### Finding the pressure that gives ZrVN2 (R-3m) its target Fermi velocity

This memo tracks a search: for ZrVN2 (R-3m), what pressure brings the Fermi velocity to 4.602 ×10⁵ m/s within 0.010 ×10⁵ m/s? Each run uses PBEsol in VASP 6.6.1. Keep in mind that the calculations can only be done at 0, 2, 4, 6 and 8 GPa.

We start at 0 GPa and get 4.501 ×10⁵ m/s.
Too low at the very first setting, which was already at the edge of the range. So the search can only continue on one side, and 2 GPa is the next stop. It returns 4.552 ×10⁵ m/s.
From the last two runs, a linear estimate lands at about 4.0 GPa. The closest setting we can use is 4 GPa. Result: 4.601 ×10⁵ m/s.
Close enough to the target of 4.602 ×10⁵ m/s, so we are done after three runs.

The table below lists every run from this memo in the order it was carried out.

```
pressure (GPa)	mean Fermi velocity (×10⁵ m/s)
0	4.501
2	4.552
4	4.601
```